**Tuning the mean nearest-neighbour distance of Ga2Pt (antifluorite) by biaxial strain in the (110) plane**

The aim here is a mean nearest-neighbour distance of 2.550 Å for Ga2Pt (antifluorite), accurate to 0.002 Å, and the setting to vary is the biaxial strain in the (110) plane. All runs use PBEsol in the unnamed code. We should keep in mind that runs can only be made at the following settings: -3, -2, -1 and 0 %.

A first run at 0 % yields 2.563 Å.

The value so far is too high. Since stretching a crystal usually moves its atoms apart, the next setting should lie on the side this indicates, and so we take -2 %, which gives 2.539 Å.

The straight line through the two most recent results crosses the target close to -1.1 %. So we run at -1 %, the nearest setting, and get 2.551 Å.

This is within the tolerance, and the search is complete after three runs.